Our question is at what strain along [1-100] under uniaxial stress the transverse strain of B6O (R-3m) reaches −0.107 %, allowing a tolerance of 0.020 %. To answer it, we run calculations with r2SCAN+rVV10 in VASP. Only -1.6, -0.8, +0.8 and +1.6 % are available as settings for the runs, and any answer must be chosen from among them.

The first run is made at −1.6 % and gives a value of 0.240 %. Since the result so far is too high and since a crystal that is stretched in one direction usually shrinks across it, the sensible next step is −0.8 %. Running it gives 0.118 %. The last two runs define a straight line that crosses the target at around +0.68 %. At +0.8 %, the closest setting to that, the result is −0.116 %. The result lies within the tolerance, which means the search is finished. Reaching −0.107 % took three runs.

Before moving on, let us collect the runs we have just described in one table, keeping the order in which they were done.

```
strain (%)  transverse strain (%)
−1.6                        0.240
−0.8                        0.118
0.8                        −0.116
```